## Picking a crystal by its effective hole mass from crystals of space group Pm

Among 13 crystals of space group Pm, we want one whose effective hole mass comes to 1.20 mₑ, within 0.04 mₑ. The calculations use r2SCAN+D3(BJ) in the unnamed plane-wave code, one candidate at a time. Each candidate's band gap is known from earlier calculations, as shown in this table:

| candidate | band gap (eV) |
|---|---|
| Si3CN4 | 1.26 |
| GaIn3Se3S | 0.97 |
| BiSb3Te6 | 0.40 |
| Bi2Sb2Te5Se | 0.40 |
| AlIn3N4 | 0.76 |
| CdHg3O4 | 0.73 |
| Th2SeS5 | 1.88 |
| ThSe2S | 1.47 |
| SiC3N4 | 1.78 |
| PtSnSe2S2 | 0.95 |
| ZrTiSe2S4 | 0.61 |
| Th2Se3S3 | 1.85 |
| BiSb3Se4S2 | 0.39 |

To choose well, we use what earlier results show for crystals of space group Pm, namely that a larger band gap mostly comes with a larger effective hole mass.

Our first candidate, BiSb3Se4S2, gives 0.23 mₑ.

That is too low, so next we try a crystal with a larger band gap: SiC3N4, whose band gap is 1.78 eV. It gives 0.70 mₑ.

Since the result is too low, the next candidate should have a larger band gap. We take Th2SeS5 (1.88 eV) and get 1.21 mₑ.

So this is the crystal we were looking for, and the search stops here after three runs.